Target: a band gap of 4.95 eV for GeC3O8 (C2), within 0.01 eV. I vary the biaxial strain in the (001) plane and calculate with r2SCAN, using VASP. Runs are possible at 0, +1.5, +3 and +4.5 % only.

The first run, at 0 %, gives 5.05 eV. Since the first run sat at an extreme setting and gave too high a value, only one direction is left to search. The next run used +3 %. It gave 5.01 eV. The last step went the right way, only not far enough. At +4.5 % the result is 4.95 eV. This is close enough to 4.95 eV. The search ends after three runs.